Which of 16 films that contain indium has a surface energy of 0.852 J/m², within 0.050 J/m²? The surface energy is calculated with PBEsol in the unnamed code for one candidate at a time.

Earlier calculations provide the mean nearest-neighbour distance for all candidates. These values are collected below.

| candidate | crystal structure | film | mean nearest-neighbour distance (Å) |
|---|---|---|---|
| InTlBi2(100) | Pmma | 9.7 Å | 3.2237 |
| AlGaIn2P4(010) | Cm | 6.0 Å | 2.3921 |
| AlGa2InSb4(11-20) | R3m | 8.8 Å | 2.6653 |
| GaIn3As4(010) | Cm | 8.5 Å | 2.5336 |
| ScAl2InN4(11-20) | P3m1 | 5.0 Å | 1.9149 |
| In5P3N2(11-20) | R3m | 3.9 Å | 2.2332 |
| AlGa3In2N6(10-10) | P31m | 4.9 Å | 1.9105 |
| In2SbAs(110) | I-42d | 13.4 Å | 2.6752 |
| InAg2BS4(100) | I-4 | 8.3 Å | 2.1016 |
| InBi(010) | Immm | 15.5 Å | 3.0516 |
| InAuSn(11-20) | R-3m | 4.7 Å | 2.8029 |
| GaInSb2(11-20) | R3m | 8.9 Å | 2.6871 |
| AlIn2Cu3O6(010) | C2/m | 14.2 Å | 1.8846 |
| In3Sn(010) | Cm | 5.5 Å | 2.8765 |
| Al2In2PN3(010) | Cm | 7.0 Å | 1.9620 |
| In4CdSb4S(11-20) | R3m | 9.1 Å | 2.7085 |

For films that contain indium, earlier results indicate that the mean nearest-neighbour distance and the surface energy mostly move in opposite directions: a larger mean nearest-neighbour distance tends to accompany a smaller value of surface energy. The choice of candidates follows this.

The first candidate is AlGa3In2N6(10-10), with a surface energy of 1.712 J/m². The result lies above the target. The search therefore moves to In4CdSb4S(11-20), whose mean nearest-neighbour distance is larger at 2.7085 Å, and obtains 0.365 J/m². From a linear estimate, the target corresponds to a mean nearest-neighbour distance of about 2.4200 Å. The search continues with AlGaIn2P4(010), whose mean nearest-neighbour distance of 2.3921 Å is nearest, and obtains 0.840 J/m². This crystal fulfils the condition, which concludes the search.